For Mg3ZnO4 (Pm-3m), the volume per atom depends on the biaxial strain in the (001) plane. Runs with PET-MAD-S 1.6 in UPET find the biaxial strain in the (001) plane that gives 9.600 Å³, within 0.020 Å³. Calculations can be done at -1.6, -0.8, 0, +0.8 and +1.6 % and at no other setting.

Start at 0 %. The run gives 9.389 Å³. The value so far is too low. Since stretching a crystal usually gives it more volume, the next setting is +1.6 %. It gives 9.591 Å³. This is within the tolerance. The search ends.